Finding a match for a specified electron affinity among single layers

To find a crystal among 10 single layers whose electron affinity equals 3.212 eV within 0.090 eV, we calculated the electron affinity candidate by candidate using r2SCAN in VASP 6.6.1.

Values of the band gap for all candidates are available from earlier calculations and are listed below.

\begin{tabular}{lr}
\hline
candidate & band gap (eV) \\
\hline
Mg2Br3Cl & 4.29 \\
ZrHfO4 & 5.03 \\
Pb3BiSb5Te12 & 1.05 \\
Zr2TeSeS2 & 0.27 \\
SbBrO & 2.03 \\
BiBr3 & 3.38 \\
Mg3SiPb2Cl18 & 2.02 \\
Hf3TeSeS4 & 1.17 \\
WMoTe3S & 1.12 \\
BiSb3Te3Se3 & 0.74 \\
\hline
\end{tabular}

Earlier results for single layers show that those with a larger band gap mostly have a smaller electron affinity, and this trend guided the choice among the candidates. We began with BiSb3Te3Se3, for which the calculation yields 4.603 eV. This is above the target, so we turned to a crystal with a larger band gap, namely BiBr3 (3.38 eV), which gives 4.140 eV. As the value lies above the target, the search continued with ZrHfO4, which has a larger band gap of 5.03 eV and gives 3.154 eV. Its value matches the target of 3.212 eV within the tolerance, so this is the crystal that was sought.